### Adjustment of the density of SiC (Pnnm) by variation of the pressure

It is to be determined at which pressure a density of 3.295 g/cm³ ± 0.008 g/cm³ is obtained for SiC (Pnnm). Tersoff calculations are run in LAMMPS for this. Runs can be performed at the following settings only: 0, 4, 8, 12 and 16 GPa.

The search is started at 0 GPa, where 3.244 g/cm³ results. Because pressure raises the density, a value that is too low indicates on which side the next setting should lie. The setting 4 GPa was taken and yielded 3.294 g/cm³. The result lies close enough to the target, and no further runs are needed. In total, two runs were made.